The aim is to find the share of Ni replaced by Pt at which the density of states near the Fermi level of YFeNi4 (P-6m2) equals 1.058 states/eV per atom to within 0.010 states/eV per atom. Calculations were performed with PBEsol in GPAW 26.7.0. Within this data set, the setting takes the values 0, 25, 50, 75 and 100 % only.

The initial calculation at 50 % yields 1.016 states/eV per atom. The value is too low. To determine the direction of change, a second run at 100 % was made, which gives 0.969 states/eV per atom. The last two results, connected by a straight line, meet the target at about 5 %. At 0 %, the closest available setting, the result is 1.111 states/eV per atom. Since the results at 0 % and 50 % bracket the target, 25 % was chosen next. It gives 1.085 states/eV per atom. Neither 25 % nor 50 %, which are neighbouring settings, gives a result within the tolerance of the target, although the target of 1.058 states/eV per atom lies between their results. The closer of the two is 25 %, at 1.085 states/eV per atom. The target would be reached at about 35 % on a straight line between them.